The task is to find, among 8 crystals of three elements, a crystal with an elastic constant C12 of 34.7 GPa, within 4.0 GPa. The elastic constant C12 is computed for one candidate after another, using MACE-MPA-0 in MACE 0.3.16. Earlier calculations give the volume per atom of each candidate. The table below lists these values.

| candidate | volume per atom (Å³) |
|---|---|
| TiSnN2 (R-3m) | 12.93 |
| VCdN2 (R-3m) | 11.00 |
| GaIn4P5 (R3m) | 25.61 |
| AlW4C3 (P6_3/mmc) | 11.73 |
| Sc3Sb2S (P-3m1) | 22.85 |
| Sn3SeS2 (P-3m1) | 26.00 |
| NiCuRu2 (P3m1) | 12.83 |
| AgAu2Sn (F-43m) | 19.65 |

Earlier results give us a guide for crystals of three elements. In them, the volume per atom and the elastic constant C12 mostly move in opposite directions. So a larger volume per atom points to a lower elastic constant C12.

The search begins with AgAu2Sn, which gives 89.0 GPa. The result exceeds the target. The next candidate should have a larger volume per atom. We take Sn3SeS2, whose volume per atom is 26.00 Å³, and obtain 35.0 GPa. This lies within the tolerance. The search therefore stops at this crystal.